The task is to find, among 9 crystals that contain bismuth, the one with an effective hole mass of 1.55 mₑ within 0.05 mₑ. Calculations with PBEsol in VASP treat the candidates one by one.

Earlier calculations provide the band gap of every candidate. The table shows these values.

```
candidate	structure	band gap (eV)
Bi4BrNO4	C2/m	0.489
BiAsO4	I4_1/a	2.786
CsKAgBiI6	F-43m	0.611
LiV2BiO7	C2	2.355
Li12BiSb3	Pm-3m	0.453
Ga2Cd2BiSbS8	C2	0.927
Cs2LiBiCl6	Fm-3m	3.538
ScIn2BiO6	P-3m1	1.180
Al4Bi2O9	Pbam	2.680
```

In earlier results for crystals that contain bismuth, the effective hole mass is mostly larger when the band gap is larger. The candidates are chosen with this in mind.

1. A calculation for Bi4BrNO4, the first candidate, gives an effective hole mass of 0.98 mₑ.
2. The result falls short of the target. The search moves to a larger band gap and takes ScIn2BiO6 (1.180 eV), which gives 1.58 mₑ.

The crystal therefore fits the target, which ends the search.